Matching a wanted maximum zone-centre phonon frequency without LO shift within crystals of four elements

Which of 13 crystals of four elements has a maximum zone-centre phonon frequency without LO shift of 500.31 cm⁻¹, within 10.00 cm⁻¹? Candidates are calculated one at a time, using PET-MAD-S 1.6 in UPET. Earlier calculations give the bulk modulus of each candidate:

```
candidate,structure,bulk modulus (GPa)
InBSbP,R3m,77.11
GaIn4Sb2P3,R3m,53.75
Al3Ga3AsP5,Pmm2,76.32
WMoP3N,Cm,160.77
Cd2HgSeS2,I-4m2,53.64
AlSbP2Br2,P2/m,41.74
LuCuPF,R3m,106.24
Al2GaIn2P5,Cm,72.79
AlCd2AgS4,Pmn2_1,61.89
AlGa2SbP2,P3m1,66.93
Mg2ZnCdS4,I-42m,63.48
TaNbTeC,Imm2,145.53
MgHg3SeS3,Pm,52.48
```

For crystals of four elements, bulk modulus and maximum zone-centre phonon frequency without LO shift tend to rise together. Earlier results show a higher bulk modulus mostly paired with a higher maximum zone-centre phonon frequency without LO shift. This steers the choice. The search starts with LuCuPF. The result is 343.78 cm⁻¹. That is too low. The next candidate has a higher bulk modulus: TaNbTeC, at 145.53 GPa. It gives 496.17 cm⁻¹. This crystal fits the requirement. No further candidates are needed.